### Finding the strain along [0001] under uniaxial stress that gives Cd6TeSe5 (R3) the wanted band gap

At which strain along [0001] under uniaxial stress does the band gap of Cd6TeSe5 (R3) come to 0.366 eV, within 0.006 eV? Calculations with PBEsol in VASP 6.6.1 answer this. You may choose from 0, +1, +2 and +3 %, and no other settings are possible.

At 0 %, the first run gives 0.484 eV.

Since the starting setting was an extreme one and its result came out too high, the search can only move in one direction. Trying +1 % gives 0.448 eV.

Next, a linear estimate from the last two runs gives about +3.3 %, so the run is made at +3 %. It gives 0.370 eV.

With this, the result is within the tolerance and we stop after three runs.